Which of 9 crystals that contain manganese has a maximum zone-centre phonon frequency without LO shift of 250.5 cm⁻¹ within 9.0 cm⁻¹? Candidates calculated in turn with PBE using the unnamed plane-wave code. From earlier calculations, volume per atom is already available for each candidate:

```
candidate  structure  volume per atom (Å³)
MnAgO2      P6_3/mmc                 12.71
Mn2Au         I4/mmm                 15.34
BaMnBiAs      I4/mmm                 28.91
MnFe2Ge      Heusler                 11.51
Mn2HgSi       P4/mmm                 14.25
K2MgMnF6        C2/m                 14.44
MnHg       CsCl type                 18.37
BaMnBiP       I4/mmm                 27.56
BaMnBiSb      I4/mmm                 31.68
```

The choice of candidates relies on earlier results for crystals that contain manganese, in which a larger volume per atom has mostly come with a lower maximum zone-centre phonon frequency without LO shift.

BaMnBiSb first. Result 189.4 cm⁻¹. This is too low, so the next candidate has a smaller volume per atom: BaMnBiP, with 27.56 Å³. It gives 246.0 cm⁻¹. Accepted as the crystal looked for. Total: two runs.